This section looks for the number of layers that brings the band gap of MoTeSe (R3m) to 0.3 eV within 0.1 eV. Each run is a PBE+D3(BJ) calculation in the unnamed plane-wave code. You can pick from 1, 2, 3 and 4 layers, and no other settings are possible for the runs.

We start at 2 layers and get 0.8 eV. That is too high. One run does not tell us which way to go, so we make a second run at 4 layers, which gives 0.0 eV. The target lies between the results at 2 layers and 4 layers, so we try 3 layers, which lies in between. It gives 0.3 eV. The result lies within the tolerance, which completes the search.

Below is the full list of runs, kept in the order in which they were made.

| layers | band gap (eV) |
|---|---|
| 2 | 0.8 |
| 4 | 0.0 |
| 3 | 0.3 |